I used LAK in VASP to find which of 10 films with (100) faces reaches an electron affinity of 2.821 eV. The tolerance was 0.100 eV, and each run covered one candidate. The structures were not relaxed with the method used here. That step was done with PBEsol. Here is the band gap of each candidate, taken from earlier calculations.

\begin{tabular}{lrrr}
\hline
candidate & crystal structure & film & band gap (eV) \\
\hline
MgPbO2(100) & P4/nmm & 4.0 Å & 2.0 \\
ZrHfSe4(100) & I-4m2 & 5.3 Å & 1.3 \\
Mg2Ge3O8(100) & – & 10 Å, Mg at the surface & 4.0 \\
RbTlO(100) & P4/nmm & 12.7 Å & 0.7 \\
MgGe3SnO8(100) & – & 10 Å, Sn at the surface & 4.0 \\
Mg5ZnO6(100) & – & 13 Å, Mg at the surface & 3.8 \\
CaMnO3(100) & Pnma & 7.9 Å & 0.5 \\
NaMgAs(100) & P4/nmm & 10.9 Å & 1.3 \\
Li3ICl2(100) & I4/mmm & 11.6 Å & 3.7 \\
GaInS2(100) & Pmn2\_1 & 5.7 Å & 1.0 \\
\hline
\end{tabular}

I went by a trend seen in earlier results for films with (100) faces. Those with a larger band gap mostly have a smaller electron affinity.

The search began with Mg5ZnO6(100). That gives 1.623 eV.

That is too low. So the next candidate has a smaller band gap: MgPbO2(100), at 2.0 eV. It gives 2.834 eV.

That settles it, after two runs in total.